Screening of cadmium-doped crystals that contain phosphorus for a target substitution energy

Among 8 cadmium-doped crystals that contain phosphorus, one with a substitution energy of 0.63 eV, within 0.06 eV, was sought. The substitution energy was calculated for one candidate at a time with UPET 0.3.1 at the PET-OMat-S+D3(BJ) level. Values of change in volume per atom from earlier calculations are collected below for all candidates.

```
candidate	crystal structure	defect	change in volume (%)
AlIn5AsP5	P3m1	Cd-doped, cell of 48 atoms	0.80
Al6GaP7	Cm	Cd-doped, cell of 42 atoms	1.13
NaSrIn3P4	P-43m	Cd-doped, cell of 36 atoms	0.60
GaInSbP	Pm	Cd-doped, cell of 32 atoms	-0.59
InB3Sb2P2	R3m	Cd-doped, cell of 32 atoms	-0.65
AlGa3P4	P-43m	Cd-doped, cell of 32 atoms	1.44
Al2In3As3P2	R3m	Cd-doped, cell of 30 atoms	-0.04
GaIn2AsP2	Cm	Cd-doped, cell of 36 atoms	-0.17
```

Among cadmium-doped crystals that contain phosphorus, a larger change in volume per atom has mostly been found together with a higher substitution energy in earlier results. The choice of the next candidate is guided by this.

1. The calculations began with Cd-doped Al6GaP7, whose substitution energy came out as 1.65 eV.
2. A result above the target was obtained, so Cd-doped GaIn2AsP2 was selected, having a smaller change in volume per atom of -0.17 %. The calculation gave 0.59 eV.

This crystal is therefore the one that was sought, and the search is ended.